# Finding the biaxial strain in the (010) plane that gives NbSb2 (C2/m) the wanted mean nearest-neighbour distance

I want to know at which biaxial strain in the (010) plane the mean nearest-neighbour distance of NbSb2 (C2/m) comes to 2.79 Å, within 0.01 Å. To find out, I run PET-OMAD-S calculations in UPET. The settings at which I am able to carry out runs are -3.6, -2.4, -1.2 and 0 %.

A run at 0 % comes first, and it yields 2.84 Å. My result is too high at this point. Since stretching a crystal usually moves its atoms apart, the next setting should be -2.4 %. It gives 2.81 Å. A linear estimate based on the last two runs gives about -4.0 %. Since -3.6 % is the nearest setting available, I run it and find 2.79 Å. The result is close enough to the target, so I end the search after three runs.